**Search for the strain along [001] under uniaxial stress at which WMoO6 (Cmm2) reaches a target density**

Runs with PBE in VASP determine at which strain along [001] under uniaxial stress the density of WMoO6 (Cmm2) comes to 5.342 g/cm³, within 0.004 g/cm³. No settings other than -3, -1.5, 0, +1.5 and +3 % are available for runs.

A first run at +1.5 % yields 5.380 g/cm³.

The value so far is too high. Since stretching a crystal usually lowers its density, the next run uses +3 %, which gives 5.342 g/cm³. That is close enough to the target, so the search stops here.